# Finding the biaxial strain in the (100) plane that gives CuHgSBr (Pmma) the wanted mean nearest-neighbour distance

The question here is what biaxial strain in the (100) plane brings the mean nearest-neighbour distance of CuHgSBr (Pmma) to 2.424 Å, to within 0.001 Å. Calculations with PBE in GPAW answer it. The settings we could run are 0, +1, +2 and +3 %. Nothing in between was computed.

First run at 0 %: 2.410 Å. Stretching a crystal usually moves its atoms apart. Given that the value is too low, +2 % is the sensible next setting, and it gives 2.424 Å. This one is inside the tolerance, and the search ends with two runs.